### Biaxial strain in the (001) plane as a route to a target band gap in CaO (rock salt)

For CaO (rock salt), we seek the biaxial strain in the (001) plane at which the band gap comes to 3.49 eV within 0.01 eV, using PBE calculations in VASP. Calculations are available only at 0, +1, +2 and +3 %, so the answer must be chosen from these settings.

The search begins at 0 % with a value of 3.64 eV. The opening run, at the outermost setting, returned a value that is too high. The remaining candidates all lie on one side of it, so +1 % follows, with a result of 3.59 eV. A straight line through the last two runs reaches the target near +3.0 %. The nearest available setting, +3 %, gives 3.49 eV. At +3 %, the result of 3.49 eV is close enough to 3.49 eV. In total the search took three runs.